Among 13 crystals that contain aluminium, the one with a mean nearest-neighbour distance of 2.5091 Å, within 0.0300 Å, is sought. The mean nearest-neighbour distance is calculated with revPBE in SIESTA for one candidate at a time.

The candidates are listed below together with their mean atomic mass, which is known beforehand.

```
candidate,structure,mean atomic mass (u)
Al2Ni,P2_1/m,37.55
Al3As2N,Imm2,40.80
GaAlSb2,P3m1,85.06
Al3NiPt,P3m1,66.94
Al2Mo,I4/mmm,49.97
Al2SbAs,P-4m2,62.66
Al2Pt,antifluorite,83.01
LaAl4,I4/mmm,49.37
LaAlGe,I4_1md,79.51
AlN,wurtzite,20.49
LaMgAlAu,F-43m,96.79
AlIn4Sb2N3,R3m,77.18
AlAg,CsCl type,67.43
```

In earlier results for crystals that contain aluminium, the mean nearest-neighbour distance is mostly larger when the mean atomic mass is higher. The selection of candidates is based on this.

The calculation of GaAlSb2 is carried out first and gives 2.7203 Å.

This result is above the target, so a crystal with a lower mean atomic mass is taken next: Al3NiPt, whose mean atomic mass is 66.94 u. It gives 2.4999 Å.

The target is thereby met within the tolerance, and this crystal is taken as the one looked for.